Searching crystals that contain palladium for a wanted bulk modulus

Here it is shown how one of 16 crystals that contain palladium can be found with a bulk modulus within 4 GPa of 59 GPa. Each calculation is made with PET-OMat-S in UPET 0.3.1 and covers a single candidate. The mean nearest-neighbour distance of each candidate is known from earlier calculations and is listed in the following table.

| candidate | structure | mean nearest-neighbour distance (Å) |
|---|---|---|
| AgPd3Sn | R3m | 2.7710 |
| Fe3PdN | Pm-3m | 2.0963 |
| ThAl8Pd4 | I4/mmm | 2.6815 |
| AgPd2Sn2 | P3m1 | 2.7414 |
| CoPd5Ge3 | Amm2 | 2.4611 |
| MnNiPd2 | Pmm2 | 2.6193 |
| LiAl2HgPd4 | R-3m | 2.5971 |
| NiPd2RuSi4 | Pm | 2.3891 |
| Ni2Pd | Immm | 2.5416 |
| ZrPd7As2 | I4/mmm | 2.6176 |
| Eu2AlPd2 | Fdd2 | 2.7913 |
| Co3PdSi8 | C2/m | 2.3218 |
| PdIrSiGe | Pmn2_1 | 2.4500 |
| PdRu | P4/mmm | 2.7088 |
| FeNi3Pd3Pt | P-4m2 | 2.5899 |
| MnFeNi3Pd3 | Amm2 | 2.5862 |

For crystals that contain palladium, the mean nearest-neighbour distance and the bulk modulus have mostly moved in opposite directions in earlier results: a larger mean nearest-neighbour distance went with a lower bulk modulus. The next candidate is chosen on this basis.

To begin with, the bulk modulus of Co3PdSi8 is calculated. It is 143 GPa.

The value is too high. The next candidate is therefore PdRu, whose mean nearest-neighbour distance of 2.7088 Å is larger, and 223 GPa is found for it.

The result for PdRu has moved away from the target, against the rule of thumb. So mean nearest-neighbour distance is not all that counts, and the search is continued. A larger mean nearest-neighbour distance should bring the value down, so Eu2AlPd2 is chosen, with 2.7913 Å. Its result is 58 GPa.

Since the result is close enough to the target, 59 GPa, this crystal is taken as the answer.